Among 10 crystals that contain tin, we look for a bulk modulus of 110.00 GPa, allowing 5.00 GPa. Candidates are calculated one after another with PET-OMat-S in UPET.

The table below lists the volume per atom for every candidate, taken from earlier calculations.

| candidate | volume per atom (Å³) |
|---|---|
| CoAuSn2 (P-3m1) | 19.867 |
| CdSnS2 (R-3m) | 22.989 |
| Cr4Sn2CN (P-3m1) | 12.967 |
| SnSiO4 (Cmmm) | 10.218 |
| CuAgPtSn (F-43m) | 16.793 |
| Ti2FeNiSn2 (P-4m2) | 17.802 |
| Al3Cu12Sn (P-6m2) | 12.912 |
| CdSnS2 (Pmmm) | 22.933 |
| AgAuSn8 (C222) | 26.503 |
| Si5SnC6 (P3m1) | 11.412 |

We are guided by a trend from earlier results for crystals that contain tin: a larger volume per atom mostly comes with a lower bulk modulus.

We start with CdSnS2 (Pmmm), which gives 60.97 GPa.

The result is below the target. Next is Ti2FeNiSn2, with a smaller volume per atom of 17.802 Å³, giving 112.60 GPa.

With this result the crystal meets the target of 110.00 GPa, and we stop after two runs.